# Search over pressure for a target change in volume per atom of AlGa2N3 (P3m1)

Wanted is the pressure at which the change in volume per atom of AlGa2N3 (P3m1) comes to -2.9 %, give or take 0.2 %. The answer comes from calculations with PBEsol in VASP. Results can be obtained at 3, 6, 9 and 12 GPa only.

The search starts at 9 GPa. The result is -4.2 %.

The result lies below the target. The direction is not yet known from a single run. A second run at 6 GPa gives -2.9 %. This is within the tolerance. The search ends.